The share of Zn replaced by Cd is sought at which the band gap of ZnS (zinc blende) comes to 2.080 eV, within 0.050 eV. The band gap is calculated with PBEsol in VASP 6.6.1. The admissible settings are 0, 25, 50, 75 and 100 %, and no others.

First run, at 100 %: 1.008 eV. The starting setting was at one end of the range, and it fell short. Hence only settings on the opposite side are left, and 75 % is tried next, giving 1.203 eV.

Continuing in the same direction, to 50 %: 1.375 eV. Since the last step did not go far enough, the next run is further on, at 0 %. Result: 2.089 eV. This is within the tolerance, and the search ends.